### Which of the crystals that contain iron has the wanted mean nearest-neighbour distance?

Consider 10 crystals that contain iron. Using PET-OMat-S in UPET, we calculate the mean nearest-neighbour distance candidate by candidate until one reaches 2.49 Å within 0.02 Å.

Each candidate is listed below together with its mean atomic mass, which is known beforehand.

```
candidate           mean atomic mass (u)
LaFeGe3 (I4mm)                      82.5
LaFeO3 (R3m)                        48.6
MnFe3 (Cmmm)                        55.6
HfFe2O4 (spinel)                    50.6
Li4ZnFeO4 (P-3m1)                   21.3
NaFeAs (P4/nmm)                     51.3
MnFeCoNi (P4mm)                     57.1
Fe3CoB4 (Pm)                        33.7
Fe2CoPt2Ru3 (Pmm2)                 108.0
TaVFe2O8 (Amm2)                     39.3
```

For crystals that contain iron, earlier results indicate that mean atomic mass and mean nearest-neighbour distance mostly rise together: those with a higher mean atomic mass tend to have a larger mean nearest-neighbour distance. We let this steer the search.

The search opens with HfFe2O4, whose mean nearest-neighbour distance is 2.03 Å. That falls short, so we pick a candidate with a higher mean atomic mass, namely Fe2CoPt2Ru3 (108.0 u), which yields 2.60 Å. The value lies above the target, so the next candidate should have a lower mean atomic mass. We take LaFeGe3, with 82.5 u, and obtain 2.48 Å. This crystal is therefore the one we were looking for.